Reaching a target band gap in Ta3NbO10 (Pm) by adjusting the biaxial strain in the (001) plane

The question is at which biaxial strain in the (001) plane the band gap of Ta3NbO10 (Pm) reaches 2.141 eV, within 0.010 eV. Calculations with PBE+rVV10L in VASP are used to answer it. The geometries used here come from an earlier relaxation with PBEsol. No settings other than -1, 0, +1 and +2 % can be run.

Starting at -1 %, the calculation returns 1.951 eV. The first run used an extreme setting, and its value was too low. Only settings on one side therefore remain. The next run uses +1 %. It gives 2.139 eV. This meets the target of 2.141 eV within the tolerance. Two runs were needed in total.